Among 10 crystals that contain antimony, a crystal with a minimum direct gap of 0.207 eV, within 0.040 eV, was sought. Candidates were calculated one after another using HSE06+D3(BJ) in VASP. The geometries had been relaxed with a different method, r2SCAN, prior to these calculations.

For each candidate, the mean atomic mass was known beforehand:

```
candidate   structure  mean atomic mass (u)
In3SbP2          Imm2                  88.0
Al2InSbAs2       P3m1                  73.4
Al2InSb2As       P3m1                  81.2
GaIn2Sb2As       Imm2                 103.0
Al2GaSbAs2       P3m1                  65.9
Al2InSb2As         Cm                  81.2
Al5InSb5As         Cm                  77.8
In3SbAsP           Pm                  95.4
In3Sb2As        I-4m2                 110.5
GaInSb2         P-4m2                 107.0
```

Earlier results for crystals that contain antimony showed that those with a higher mean atomic mass mostly had a smaller minimum direct gap. This guided the choice of candidates. The first calculation, for Al5InSb5As, gave 1.280 eV. Since the last result exceeded the target, In3Sb2As was tried next, as its mean atomic mass of 110.5 u was higher. It gave 0.199 eV. The target was met by In3Sb2As, at 0.199 eV, after two runs in total.